This search aimed to find, among 10 crystals of two elements, one whose density came within 0.500 g/cm³ of 15.879 g/cm³. Each candidate was calculated in turn with LDA using SIESTA 5.4.2. Each candidate's mean atomic mass was available in advance and is shown in the table below.

| candidate | mean atomic mass (u) |
|---|---|
| TaS2 (R-3m) | 81.69 |
| ZrC (rock salt) | 51.62 |
| NiW (Pmm2) | 121.27 |
| NaAs (P2_12_12_1) | 48.96 |
| Ti3In (P6_3/mmc) | 64.61 |
| Ta2Ni (I4/mcm) | 140.20 |
| CoNi2 (CdI2 type) | 58.77 |
| BAs (P-6m2) | 42.87 |
| GeS2 (Pa-3) | 45.58 |
| GaSb (zinc blende) | 95.74 |

The choice was guided by earlier results for crystals of two elements, in which a higher mean atomic mass mostly went with a higher density.

Starting with ZrC, the density was found to be 6.831 g/cm³. The result was too low. A candidate with a higher mean atomic mass was therefore chosen, NiW at 121.27 u, and it gave 15.746 g/cm³. This crystal met the target within the tolerance, which concluded the search after two runs.